The task is to find the biaxial strain in the (001) plane at which CuBiS2 (Pnma) has a mean nearest-neighbour distance of 2.397 Å, within 0.001 Å. The runs use PET-OMat-S in UPET 0.3.1. Only the following settings are available: 0, +1.2, +2.4 and +3.6 %.

A first calculation at +2.4 % yields 2.406 Å.

Because stretching a crystal usually moves its atoms apart and the current value is too high, the next setting to try is +1.2 %. This yields 2.397 Å. That meets the tolerance, and the search stops after two runs.